This search determines the biaxial strain in the (100) plane that brings the minimum direct gap of Sr2ZrTiO6 (I4/m) to 2.751 eV, within 0.007 eV. Calculations use PBE and are performed in CP2K. Structures used in these calculations had been relaxed with PBEsol. Runs are available only at the following settings: -0.75, 0, +0.75 and +1.5 %.

Run 1, at +0.75 %: 2.731 eV.

Since the value falls short of the target and a single point gives no slope, a run at −0.75 % follows. Result: 2.784 eV.

Assuming a linear dependence between the last two runs gives +0.18 %. The closest setting available, 0 %, yields 2.766 eV.

Between 0 % and +0.75 %, two neighbouring settings, the computed value passes through the target of 2.751 eV. Neither run lies within the tolerance, however. The nearest value, 2.766 eV, belongs to 0 %. A linear fit through both results reaches the target at about +0.32 %.